We wanted to find the share of Sr replaced by Ba at which the volume per atom of Sr2BrN (R-3m) came to 27.578 Å³, within 0.200 Å³, and answered this with LDA calculations in SIESTA 5.4.2. Runs could be carried out only at 0, 25, 50, 75 and 100 %, so the search was restricted to these settings.

The search started with a run at 0 %, which gave 22.976 Å³. With the first run at the end of the available range and its result too low, every remaining candidate lay on one side. We took 25 % next and obtained 24.130 Å³. A straight line through the last two runs reached the target at about 100 %. The nearest available setting was 100 %, which gave 27.470 Å³. With the result inside the tolerance around the target of 27.578 Å³, the search finished after three runs.